### The mean nearest-neighbour distance of crystals of space group P4/mmm that contain molybdenum and the choice of a candidate

Among 11 crystals of space group P4/mmm that contain molybdenum, one with a mean nearest-neighbour distance of 2.750 Å to within 0.030 Å is sought. Each candidate in turn is calculated with MACE-MPA-0 in MACE.

The search can draw on the mean atomic mass of each candidate, already known and given in the table below.

| candidate | mean atomic mass (u) |
|---|---|
| Ti2NiMo | 62.6 |
| ZrMoC2 | 52.8 |
| HfMoC2 | 74.6 |
| HfMoN2 | 75.6 |
| Li2TiMoO6 | 25.4 |
| TiMoN2 | 43.0 |
| RhMo | 99.4 |
| MoTe2O9 | 41.3 |
| HfMoSi4 | 64.5 |
| ZrMoN2 | 53.8 |
| TaMo3 | 117.2 |

For crystals of space group P4/mmm that contain molybdenum, previous results indicate that the mean nearest-neighbour distance is mostly larger where the mean atomic mass is higher. The search uses this to select candidates.

For MoTe2O9, the first candidate, the calculated mean nearest-neighbour distance is 1.913 Å. To raise the value, a crystal with a higher mean atomic mass is needed. RhMo, with 99.4 u, gives 2.741 Å. The result agrees with 2.750 Å within the tolerance, which identifies this crystal as the one sought.